## Finding the share of Cd replaced by Mg at which CdSe (zinc blende) reaches a set mean nearest-neighbour distance

I want the share of Cd replaced by Mg at which CdSe (zinc blende) has a mean nearest-neighbour distance of 2.580 Å, to within 0.003 Å. The runs are PET-MAD-S 1.6 calculations in UPET 0.3.1. The settings available to me are 0, 25, 50, 75 and 100 %, and no others.

At 75 % the first run gives 2.587 Å.
The value is above the target, but one point is not enough to know which way to go. At 50 % I get 2.596 Å.
Drawing a straight line through the last two results, I expect the target near 94 %. I run the closest setting, 100 %, and get 2.579 Å.
This is close enough to 2.580 Å, and the search ends.

All runs described above are listed below in the order I made them.

```
share replaced (%)	mean nearest-neighbour distance (Å)
75	2.587
50	2.596
100	2.579
```